## Finding the biaxial strain in the (001) plane that gives Zn6Te3Se2S (Pm) a target volume per atom

At what biaxial strain in the (001) plane does the volume per atom of Zn6Te3Se2S (Pm) come to 25.2 Å³, within 0.1 Å³? To find out, we ran PET-OMat-S calculations in UPET at several settings. The calculations can only be carried out at -3, -1.5, 0, +1.5 and +3 %, so the answer has to come from among these settings.

A first run at -3 % comes out at 24.7 Å³. Our current value is too low. Physics points the way here: stretching a crystal usually gives it more volume. Following that, we moved to -1.5 % and obtained 25.3 Å³. This lies within the tolerance of the target, so the search ends here, after two runs. An interpolation between the runs places the exact value of 25.2 Å³ at about -1.75 %.